The search covers 10 crystals of space group P-4m2 and seeks a mean nearest-neighbour distance of 2.608 Å, within 0.020 Å, using MACE-MPA-0 in MACE for one candidate after another.

Below, the table shows the mean atomic mass of each candidate, available beforehand.

```
candidate   mean atomic mass (u)
Zr2HfTiS8                  55.44
Cd2TeSe                   107.85
RbScZnN2                   44.76
Mn2Co3Pt3                 108.99
In2BiSb                   140.09
ScAlN2                     24.99
TlCuSe2                   106.47
TiNb3Ir8                  155.36
SiSn3                      96.05
In3AgP2Se2                 84.03
```

Earlier results for crystals of space group P-4m2 show that those with a higher mean atomic mass mostly have a larger mean nearest-neighbour distance. This guides the choice of candidates.

Starting with RbScZnN2, the search obtains 2.318 Å. Since the value lies below the target, the search picks SiSn3, whose mean atomic mass of 96.05 u is higher. It gives 2.684 Å. A straight line through the last two results puts the target at a mean atomic mass of about 85.40 u. Among the remaining candidates, In3AgP2Se2 comes nearest (84.03 u) and gives 2.611 Å. The search ends here, after three runs, with this crystal as the answer.